To find which of 13 crystals of space group P4mm that contain nitrogen has a longitudinal speed of sound of 4.6 km/s within 0.1 km/s, I calculated the candidates one by one with PET-OMat-S in UPET 0.3.1. I used the already known mean atomic masses of the candidates, collected in the following table.

| candidate | mean atomic mass (u) |
|---|---|
| HfNb2WN2 | 96 |
| NbCr2MoN2 | 53 |
| Ta3Cr3N4 | 75 |
| YScIn2N4 | 52 |
| V2CrWN2 | 61 |
| Ti2TaWN2 | 81 |
| Hf2TaWN2 | 125 |
| NbCr2WN2 | 68 |
| ScAl2GaN4 | 28 |
| TaCr2WN2 | 83 |
| Nb2W2CN | 97 |
| Cr2WMoN2 | 69 |
| Nb2CrMoN2 | 60 |

For crystals of space group P4mm that contain nitrogen, earlier calculations show that the longitudinal speed of sound mostly falls as the mean atomic mass rises: a higher mean atomic mass usually comes with a lower longitudinal speed of sound. This guided my choice. The first candidate is Nb2CrMoN2, whose longitudinal speed of sound comes out as 7.4 km/s. Because this is too high, I picked Hf2TaWN2 next, with a higher mean atomic mass (125 u). The calculation yields 4.6 km/s. This crystal is therefore the one I was looking for.